### Which of the crystals with the rock-salt structure that contain tellurium has the required lattice parameter a?

Worked exercise: from a list of 11 crystals with the rock-salt structure that contain tellurium, identify one with a lattice parameter a of 5.989 Å, give or take 0.030 Å. The calculations use SevenNet-0 in SevenNet 0.13.0 and are done one by one. The known mean atomic masses of the candidates are these.

```
candidate  mean atomic mass (u)
GeTe                     100.11
CdTe                     120.00
MgTe                      75.95
SnTe                     123.16
LaTe                     133.25
TiTe                      87.73
InTe                     121.21
PbTe                     167.40
BaTe                     132.47
SrTe                     107.61
YbTe                     150.32
```

Earlier results for crystals with the rock-salt structure that contain tellurium show that those with a higher mean atomic mass mostly have a larger lattice parameter a. We use this to guide the choice.

For the first candidate, BaTe, we obtain a lattice parameter a of 7.076 Å. Too high, so a lower mean atomic mass is wanted. We take TiTe (87.73 u), which yields 5.592 Å. A straight line through the last two results puts the target at a mean atomic mass of about 99.70 u. Of the candidates left, GeTe (100.11 u) comes nearest, and it gives 6.008 Å. This is the crystal that meets the target of 5.989 Å, and we stop after three runs.